The effective hole mass of crystals of space group Cm and the choice of a crystal

Among 13 crystals of space group Cm, one with an effective hole mass of 2.71 mₑ, within 0.02 mₑ, is sought. Candidates are calculated one at a time with PW91 in SIESTA. Structural relaxation had been carried out separately, with PBEsol.

For each candidate the band gap is known from earlier calculations and appears in the following table.

| candidate | band gap (eV) |
|---|---|
| SiGe3Sn2N8 | 1.12 |
| Al4GaInSb2As4 | 0.85 |
| AlB2PN2 | 1.02 |
| Si3PbC4 | 1.54 |
| Sc2Al3In2N7 | 2.30 |
| Y2Sc2Al3N7 | 0.94 |
| Si3GeC4 | 2.34 |
| Al3GaIn2P6 | 1.41 |
| TaNbAl2O8 | 3.59 |
| Na3AgSb4Se7S | 0.32 |
| Si3SnC4 | 2.03 |
| Sc2Al3Ga2N7 | 2.06 |
| Al2GaIn2As5 | 0.70 |

Among crystals of space group Cm, a larger band gap has mostly come with a larger effective hole mass in earlier results, which guides the selection. For Si3PbC4, the first candidate, the effective hole mass comes out as 0.63 mₑ. The result is too low, which points to a larger band gap. The next candidate is therefore TaNbAl2O8, with a band gap of 3.59 eV, and it gives 2.71 mₑ. The result meets the target of 2.71 mₑ within the tolerance, so this is the crystal sought.